Which of 9 crystals that contain silver reaches an elastic constant C44 of 21.81 GPa, within 2.00 GPa, is settled by calculation. With PET-MAD-S 1.6 in UPET 0.3.1, the candidates are treated one at a time. The table below lists the volume per atom of each candidate, as known from earlier calculations.

```
candidate           volume per atom (Å³)
Ag3Sn (Cu3Au type)                18.994
AgPdSnSb (P3m1)                   22.190
KAgBr2 (P-3m1)                    29.341
Ag2BrF (R-3m)                     18.750
Li2AlAg (Heusler)                 15.317
AgAuPd2Sn2 (P-3m1)                18.217
Sc2AgGeN4 (P-6m2)                 12.912
AlAg2Pd (F-43m)                   15.938
Ag3SI (R3)                        23.950
```

Within crystals that contain silver, earlier results show a larger volume per atom mostly paired with a lower elastic constant C44, and this is what guides the choice here. The search starts with Ag3SI. Its elastic constant C44 is 9.13 GPa. Too low. Following the rule of thumb, we choose AgPdSnSb, whose volume per atom of 22.190 Å³ is smaller, and find 18.03 GPa. The result lies below the target. We therefore turn to a crystal with a smaller volume per atom, namely Ag3Sn (18.994 Å³), and obtain 20.83 GPa. With this, the crystal that matches the target of 21.81 GPa has been found.